One at a time, 11 crystals that contain lutetium are calculated with PBE in the unnamed plane-wave code until one reaches a density of 7.81 g/cm³, within 0.20 g/cm³. For guidance, the mean atomic mass of each candidate is given here.

| candidate | structure | mean atomic mass (u) |
|---|---|---|
| La4LuF3 | P6/mmm | 98.5 |
| Li3Lu | P6_3/mmc | 48.9 |
| LuBeSi4 | P4/mmm | 49.4 |
| LuZrBr6 | P-62m | 93.2 |
| LuY2N3 | P-3m1 | 65.8 |
| Lu3HfBe4 | Im-3m | 92.4 |
| Lu4SiF | P4/mmm | 124.5 |
| LuTlAu4 | P4/mmm | 194.5 |
| LuAgTe2 | R-3m | 134.5 |
| LuBe3 | Fm-3m | 50.5 |
| Ca3Lu | Cu3Au type | 73.8 |

In earlier results for crystals that contain lutetium, those with a higher mean atomic mass mostly have a higher density. The choice of candidate follows this trend.

Candidate one is LuZrBr6, at 3.74 g/cm³. A higher mean atomic mass should raise the result, so LuAgTe2 (134.5 u) follows and gives 7.79 g/cm³. This crystal is the one sought, and the search ends.